**Which biaxial strain in the (001) plane brings KAlTe2 (I4/mcm) to the wanted band gap**

The question was at which biaxial strain in the (001) plane the band gap of KAlTe2 (I4/mcm) reaches 1.68 eV, within 0.01 eV. I answered it with WC calculations in FLEUR MaX-R8.1. For the geometries, I used structures relaxed with PBEsol. Keep in mind that the calculations can only be done at -2, -1, 0, +1 and +2 %.

First I tried 0 % and got 1.62 eV.

Since the value was too low and a single run gives no direction, I tried −1 % next and got 1.59 eV.

A linear estimate from the last two runs gives about +2.0 %. Running at +2 %, the nearest setting available, gave 1.68 eV.

With that, the target of 1.68 eV is met within the tolerance, and the search is done.

The table that follows lists the same runs again, in the order in which they were made.

| strain (%) | band gap (eV) |
|---|---|
| 0 | 1.62 |
| −1 | 1.59 |
| 2 | 1.68 |